Among 14 crystals that contain silicon, the search looks for one with a density of 3.0 g/cm³, within 0.2 g/cm³. Each candidate is calculated separately with PBE in the unnamed code.

Already known for every candidate is the mean atomic mass, listed here:

| candidate | structure | mean atomic mass (u) |
|---|---|---|
| Si2S3 | P-3m1 | 30 |
| ScSi2 | I4/mmm | 34 |
| Nb2Si2O | Cmmm | 52 |
| TaSi2 | P6_422 | 79 |
| Co2Si | P6_3/mmc | 49 |
| SiSn2 | fluorite | 89 |
| Co2Si | P6/mmm | 49 |
| CrSiS | P4mm | 37 |
| NiSi2 | P4/nmm | 38 |
| RbYSi2 | P4/mmm | 58 |
| SiGe6 | Cmmm | 66 |
| BeHg2Si3 | P6/mmm | 82 |
| Si4B | I4_1/a | 25 |
| CrSiB3 | P-6m2 | 23 |

In crystals that contain silicon, the density is mostly higher when the mean atomic mass is higher, as earlier results show. The search uses this trend to pick candidates. The first candidate is NiSi2, with a density of 4.9 g/cm³. The result lies above the target. Next is Si4B, whose mean atomic mass of 25 u is lower, and the calculation gives 2.4 g/cm³. A straight line through the last two results puts the target at a mean atomic mass of about 28 u. Of the remaining candidates, Si2S3 comes nearest, at 30 u, and gives 2.7 g/cm³. The linear estimate from the last two results is a mean atomic mass of about 35 u. The closest remaining candidate is ScSi2, with 34 u. It gives 3.1 g/cm³. The target is met by ScSi2, at 3.1 g/cm³, after four runs.